**Reaching a set density in B2TeS2 (I4_1md) by changing the strain along [110] under uniaxial stress**

Target: a density of 4.258 g/cm³ for B2TeS2 (I4_1md), with a tolerance of 0.005 g/cm³. We vary the strain along [110] under uniaxial stress and calculate each case with PET-MAD-S 1.6 in UPET. Any run has to use one of -3.6, -2.4, -1.2 and 0 %. Settings in between are not available.

We start at -1.2 % and get 4.193 g/cm³. So far the result is too low. The physics helps here: stretching a crystal usually lowers its density. Following that, we run -2.4 % and obtain 4.224 g/cm³. A linear estimate through the last two runs points to about -3.7 %. We run the nearest setting, -3.6 %, and obtain 4.255 g/cm³. 4.255 g/cm³ at -3.6 % is close enough to 4.258 g/cm³, reached after three runs.